Finding a target band gap among crystals that contain arsenic

The question is which of 9 crystals that contain arsenic has a band gap of 1.054 eV, within 0.050 eV. The band gap is calculated for one candidate at a time with r2SCAN+D3(BJ) in VASP. The crystal structures had been relaxed with PBEsol before these calculations. Known values of mean atomic mass for all candidates are given in the following table.

| candidate | mean atomic mass (u) |
|---|---|
| AlIn3Sb2As2 (Fmm2) | 96 |
| Al2SbAs (P-4m2) | 63 |
| MgSnAs2 (R3m) | 73 |
| Al3SbAsP (P3m1) | 51 |
| Cu2PbAsP (P4mm) | 88 |
| Ag2PbAsP (P4mm) | 106 |
| AlGaAsN (R3m) | 46 |
| Ga5As4P (R3m) | 68 |
| Al3AsP2 (P3m1) | 36 |

Among crystals that contain arsenic, a higher mean atomic mass has mostly been found together with a smaller band gap in earlier results. The choice of the next candidate was guided by this.

For Ag2PbAsP, the first candidate, a band gap of 0.000 eV is calculated.

Since the value is too low, a lower mean atomic mass is looked for. Al2SbAs (63 u) is chosen and gives 1.074 eV.

This crystal is therefore the one that was sought, and the search ends after two runs.